We look for the biaxial strain in the (100) plane that brings the mean nearest-neighbour distance of HfNbC2 (P4/mmm) to 2.2883 Å, allowing a tolerance of 0.0009 Å. The calculations use PBE in VASP. Since calculations could be done at -1.6, -0.8, 0, +0.8 and +1.6 % only, the question must be answered among these values.

At +1.6 %, the starting point, the result is 2.2909 Å.

The value so far is too high. Since stretching a crystal usually moves its atoms apart, the next setting to try is +0.8 %, which gives 2.2863 Å.

Here the search finds no suitable setting. 2.2883 Å falls between the results of +0.8 % and +1.6 %, two neighbouring settings, and both lie outside the tolerance. The closest result is that of +0.8 %, namely 2.2863 Å, and a linear interpolation suggests +1.15 %.